### Which biaxial strain in the (001) plane gives SrHfAl6O12 (C2) the band gap we want?

At which biaxial strain in the (001) plane does the band gap of SrHfAl6O12 (C2) reach 3.437 eV, to within 0.005 eV? Calculations with PBE in CP2K can answer that. The search is confined to -1.5, -0.75, 0, +0.75 and +1.5 %, as these are the only settings at which runs can be made.

To begin with, a calculation at 0 % yields 3.389 eV. Since the result falls short and one run cannot tell the direction, another run at −1.5 % is made. The result is 3.437 eV. Close enough: the search is complete.